Task: find the biaxial strain in the (001) plane that gives In4Se3S3 (P2/m) a strain normal to the plane of 2.39 %, within 0.20 %. The answer comes from r2SCAN+D3(BJ) calculations done in the unnamed code. Only -3, -1.5, +1.5 and +3 % are possible as settings for the runs.

The first run, at +3 %, gives -2.38 %. The current result is too low, and a crystal that is stretched in a plane usually gets thinner across it. The search therefore continues with -1.5 %, which gives 1.13 %.

A straight line through the last two points crosses the target at about -3.1 %. Of the available settings, -3 % is nearest. It gives 2.25 %. This is within the tolerance, and the search ends after three runs.